The question is at which share of Nb replaced by Ta the formation energy of Nb4CN (P2_1/m) reaches -0.7436 eV/atom, within 0.0020 eV/atom. I answered it with PET-OMat-S calculations in UPET. The setup allows runs at 0, 12.5, 62.5, 87.5 and 100 % and at no other settings.

Starting at 0 % gives -0.6560 eV/atom. With the first run at the limit of the range giving a value that was too high, every remaining setting lies on one side of it. Next in line was 62.5 %, which gave -0.7175 eV/atom.

The linear estimate from the last two runs is about 89 %. The closest setting available is 87.5 %, giving -0.7440 eV/atom. That is close enough to -0.7436 eV/atom, so no further runs are needed.